### Selecting from crystals of space group I4/mmm by mean nearest-neighbour distance

Goal: a mean nearest-neighbour distance of 2.04 Å (tolerance 0.04 Å) among 12 crystals of space group I4/mmm. Method: MACE-MPA-0 in MACE 0.3.16, one candidate per run. The table below lists the mean atomic mass of each candidate, which was already known.

| candidate | mean atomic mass (u) |
|---|---|
| SrAg2As2 | 90.6 |
| Zn2Cd3O5 | 54.8 |
| RbFe2As2 | 69.4 |
| NaAgSe | 69.9 |
| Ca4TaNbAl2O12 | 34.0 |
| Fe4Pt | 83.7 |
| NaYBi | 107.0 |
| Ni2PtSi6 | 53.4 |
| Zr2Zn | 82.6 |
| Sc3Al2N5 | 25.9 |
| BaMnSb2 | 108.9 |
| Ba2SnO4 | 65.3 |

Earlier results for crystals of space group I4/mmm show that those with a higher mean atomic mass mostly have a larger mean nearest-neighbour distance. I use this to guide the choice.

My first calculation was for NaYBi. It gave 3.11 Å.

The result is above the target. Next came Ca4TaNbAl2O12, with a lower mean atomic mass of 34.0 u, which gave 2.05 Å.

With this result inside the tolerance, I have found the crystal, after two runs.